Our goal here is a minimum direct gap of 2.96 eV for MgZnO2 (R-3m), within 0.01 eV. We vary the biaxial strain in the (0001) plane and calculate each setting with PBEsol in GPAW 26.7.0. The settings we can actually compute are -1, 0, +1 and +2 %, and that is the full list.

Running first at +2 %, we get 2.76 eV. Starting at an end of the range, we get a value that is too low. That leaves one direction to search in. 0 % comes next and gives 2.90 eV. The linear estimate from the last two runs puts the target at about -0.9 %. So we go to -1 %, the nearest setting we have, which gives 2.97 eV. That falls inside the tolerance around the target, and we are done after three runs.